The aim is to find the biaxial strain in its plane at which the ionisation energy of ZnSnBr6 (single layer) comes to 8.110 eV, within 0.009 eV, using HSE06 calculations in VASP. Structures used here come from an earlier relaxation with PBEsol. The accessible settings are limited to 0, +1, +2 and +4 %, and no intermediate values can be run.

Starting at 0 %, the result is 7.942 eV. Because the opening run used the extreme setting and fell short of the target, the remaining options all lie on one side of it. Next in line is +2 %, with a result of 8.048 eV.

Drawing a straight line through the last two results points to about +3.2 %. At +4 %, the nearest setting available, the result is 8.114 eV. The search is complete, since this value is within the tolerance.